**Determination of the biaxial strain in the (100) plane at which ZnHgTeSe (Pmm2) attains a given mean nearest-neighbour distance**

The mean nearest-neighbour distance of ZnHgTeSe (Pmm2) is to be brought to 2.5787 Å, with a tolerance of 0.0008 Å, by varying the biaxial strain in the (100) plane. All values are obtained from PBE+D3 calculations in GPAW 26.7.0. It is assumed that runs are possible at -1, -0.5, 0, +0.5 and +1 % and at no other settings.

At 0 %, the calculation yields 2.5765 Å. It is known that stretching a crystal usually moves its atoms apart. With the current value too low, the setting is therefore moved to +1 %, and 2.5846 Å is obtained. The linear estimate from the last two runs is about +0.27 %. Since +0.5 % is the nearest available setting, it is chosen, and it gives 2.5804 Å. The target of 2.5787 Å cannot be met with the available settings. It falls between the results for the adjacent settings 0 % and +0.5 %, neither of which is close enough. The setting +0.5 % is the nearest, with 2.5804 Å. By straight-line interpolation, the target would be reached at about +0.28 %.

For reference, every run is summarized below in the order of execution.

```json
[
  {"strain (%)": 0, "mean nearest-neighbour distance (Å)": 2.5765},
  {"strain (%)": 1, "mean nearest-neighbour distance (Å)": 2.5846},
  {"strain (%)": 0.5, "mean nearest-neighbour distance (Å)": 2.5804}
]
```